The task is to find the pressure at which Al2GaInO6 (R3) has a density of 5.58 g/cm³, allowing a deviation of 0.01 g/cm³. To do so, we perform calculations with BLYP+D3 in SIESTA. The calculations can be carried out only at the following settings: 0, 2, 4 and 6 GPa.

The first run, at 0 GPa, gives 5.41 g/cm³. The value so far is too low. We know that pressure raises the density, so the next setting to try is 4 GPa. It gives 5.53 g/cm³.

Assuming a straight line through the two most recent points, we expect the target at about 5.7 GPa. The run at 6 GPa, the nearest available setting, gives 5.58 g/cm³. The result meets the target of 5.58 g/cm³ within the tolerance, and no further runs are needed.